### Finding a crystal with a required minimum direct gap among single layers that contain selenium

We wish to identify which of 11 single layers that contain selenium comes within 0.04 eV of a minimum direct gap of 2.24 eV. Each candidate is calculated separately in the unnamed plane-wave code with r2SCAN+D3(BJ).

For each candidate, the mean nearest-neighbour distance is known from earlier calculations and is shown below.

```
candidate   mean nearest-neighbour distance (Å)
Sn3TeSe8                                 2.7230
SbSe2                                    2.5004
WMoSe3S                                  2.4673
ZnSnSe2                                  2.5464
Zr3TiSe8                                 2.5599
In4TeSeS2                                2.5826
GaIn2Se3                                 2.5122
Hg3AsSe3SI                               2.5051
GeAsSe                                   2.3892
BiSe2                                    2.5780
AsSe2                                    2.3695
```

Earlier results for single layers that contain selenium show that those with a larger mean nearest-neighbour distance mostly have a smaller minimum direct gap. We use this trend to guide our choice.

A first calculation is made for Sn3TeSe8. The result is 1.22 eV. The result falls short of the target. Following the rule of thumb, we move to a smaller mean nearest-neighbour distance and calculate SbSe2, whose mean nearest-neighbour distance is 2.5004 Å. The result is 1.87 eV. Assuming a straight line through the two most recent points, the target should correspond to a mean nearest-neighbour distance of about 2.3737 Å. We therefore calculate AsSe2, whose mean nearest-neighbour distance of 2.3695 Å is closest, and obtain 2.21 eV. Since the value lies within the tolerance, this is the crystal we set out to find. In total the search required three runs.